# Matching a specified volume per atom among crystals of space group Pm

This search determines which of 10 crystals of space group Pm reaches a volume per atom of 14.213 Å³ within 0.600 Å³. The volume per atom is obtained with PBEsol in VASP 6.6.1, for one candidate per run. Known values of mean atomic mass for all candidates:

```
candidate       mean atomic mass (u)
Al3GaSbAs3                        62
CdPbS2O6                          48
Rb2Se3N2O3                        48
CsNaH2O2                          32
TaNb2V3N6                         50
ZnAl6SiN8                         23
Mg3Zn5Cd2Te10                     95
Ba2TeSeO6                         58
Al3Ga3Sb2As2P2                    62
ScRh6Te2C2                        86
```

For crystals of space group Pm, earlier results indicate that mean atomic mass and volume per atom mostly rise together: a higher mean atomic mass goes with a larger volume per atom. This relation is used to select candidates.

Candidate 1: Al3Ga3Sb2As2P2. Calculated volume per atom: 23.886 Å³. The value is too high. CsNaH2O2, with its lower mean atomic mass of 32 u, is calculated next and yields 17.971 Å³. Above target. Selecting a lower mean atomic mass: ZnAl6SiN8, mean atomic mass 23 u, result 10.433 Å³. The search ends here without a candidate. According to the rule that guided it and the values computed so far, the wanted crystal would have a mean atomic mass from 23 u to 32 u, and none of the candidates not yet computed lies in that interval. Of the crystals computed, CsNaH2O2 came closest, at 17.971 Å³.